Which strain along [001] under uniaxial stress gives Li2CN2 (I4/mmm) an elastic constant C33 of 136 GPa, to within 1 GPa? Calculations with PBEsol in Quantum ESPRESSO are used to find out. Consider only -1, 0, +1 and +2 %, since runs at any other setting are not possible here.

A first calculation at 0 % gives 140 GPa. Too high. To learn which way to move, a second run follows at +2 %, giving 150 GPa. From the last two runs, a linear estimate gives -0.8 %. The run at the nearest setting, -1 %, yields 134 GPa. The search ends without a setting that meets the target 136 GPa. The results for the neighbouring settings -1 % and 0 % bracket it, yet both lie outside the tolerance. Setting -1 % comes closest, with 134 GPa. By linear interpolation, the target would be reached at about -0.7 %.